Among 12 films that contain indium, a crystal with an ionisation energy of 5.00 eV ± 0.04 eV is sought. Candidates are calculated one by one with LDA in CP2K. The calculations used structures previously relaxed with PBE. The band gap of each candidate, known from earlier calculations, is listed below.

| candidate | crystal structure | film | band gap (eV) |
|---|---|---|---|
| Al5InN6(10-10) | P31m | 14.4 Å | 2.5 |
| GaInAs2(010) | Cm | 8.4 Å | 0.8 |
| In2Te2S(010) | Cm | 6.4 Å | 1.1 |
| AlIn2Cu3O6(010) | C2/m | 4.8 Å | 0.2 |
| Al2GaInN4(11-20) | P3m1 | 8.1 Å | 1.3 |
| In5Sb3As2(100) | I-4m2 | 4.6 Å | 0.8 |
| In3AsP2(11-20) | P3m1 | 8.5 Å | 1.0 |
| AlIn2AsP2(11-20) | P3m1 | 8.3 Å | 1.3 |
| In2SbP(110) | – | 8 Å, Sb at the surface | 0.5 |
| AlGaIn3As3N2(010) | Cm | 3.9 Å | 1.7 |
| AlGaInBSb4(010) | Cm | 10.7 Å | 0.6 |
| GaInSbAs(100) | Pmm2 | 15.3 Å | 0.2 |

Earlier results for films that contain indium show that those with a larger band gap mostly have a higher ionisation energy. This guides the choice of candidates.

First, GaInSbAs(100) is calculated, giving 4.66 eV.

The value is below the target. The next candidate, AlGaInBSb4(010), has a larger band gap (0.6 eV) and gives 4.89 eV.

Too low. Moving to a larger band gap, GaInAs2(010) (0.8 eV) is calculated next and gives 5.02 eV.

This is within the tolerance of the target, so this crystal is the one sought.